For HfNbN2 (P-6m2), the pressure is varied until the lattice parameter c lies within 0.01 Å of 5.43 Å. The lattice parameter c at each setting is calculated with PBEsol in GPAW. Runs are available only at 0, 5, 10 and 15 GPa.

Run 1 at 0 GPa: 5.50 Å. The current value is too high, and pressure usually shortens the lattice parameters. This points to 10 GPa as the next setting. It gives 5.45 Å. A linear estimate from the last two runs puts the target near 14.0 GPa. The closest setting available is 15 GPa, and it yields 5.43 Å. The value falls inside the tolerance, and the search ends here.